Tuning the mean nearest-neighbour distance of BN (wurtzite) by strain along [1-100] under uniaxial stress

To establish the strain along [1-100] under uniaxial stress that gives BN (wurtzite) a mean nearest-neighbour distance of 1.5733 Å, within 0.0010 Å, a series of PBE calculations is run in Quantum ESPRESSO. Calculations are available only at -2.4, -1.2, 0, +1.2 and +2.4 %.

At -1.2 %, the starting point, the calculation gives 1.5529 Å.

Stretching a crystal usually moves its atoms apart, as is known. As the value so far is too low, the search continues with 0 %, which produces 1.5669 Å.

The last step moved the value in the right direction but not far enough. The next run is at +2.4 %, further along, and gives 1.5731 Å.

This satisfies the tolerance. The search therefore ends, having required three runs in total.